At which share of Ga replaced by In does the mean nearest-neighbour distance of GaAlP2 (P3m1) reach 2.43 Å, within 0.01 Å? We answer this with PBE calculations in VASP 6.6.1. Keep in mind that runs can be done at 0, 33.3, 66.7 and 100 % and nowhere in between.

A first run at 0 % gives 2.38 Å. The first result, taken at an end of the range, was too low. That leaves settings on one side only, so we go on with 66.7 %, which yields 2.41 Å.

Right direction, but not far enough. The next run, at 100 %, gives 2.43 Å. This is within the tolerance, so the search stops here.